### Finding the share of Ga replaced by In that gives Al5Ga3Sb4As4 (Cm) a chosen mean nearest-neighbour distance

Here the share of Ga replaced by In serves as the setting to be tuned. The goal is a mean nearest-neighbour distance of 2.5113 Å for Al5Ga3Sb4As4 (Cm), within 0.0010 Å, as calculated with HISS+SOC in the unnamed code. Runs could be carried out at 0, 33.3, 66.7 and 100 % and at no other setting.

At 33.3 %, the result is 2.5198 Å. This value is too high. A single run does not show which way to go, so a second run is made at 66.7 %. It gives 2.5275 Å. The result moved away from the target. The search therefore turns to 0 %, on the opposite side, which gives 2.5116 Å. The target was 2.5113 Å, and this result lies within the tolerance. The search therefore ends.

The complete set of runs is given below in the order of execution.

| share replaced (%) | mean nearest-neighbour distance (Å) |
|---|---|
| 33.3 | 2.5198 |
| 66.7 | 2.5275 |
| 0 | 2.5116 |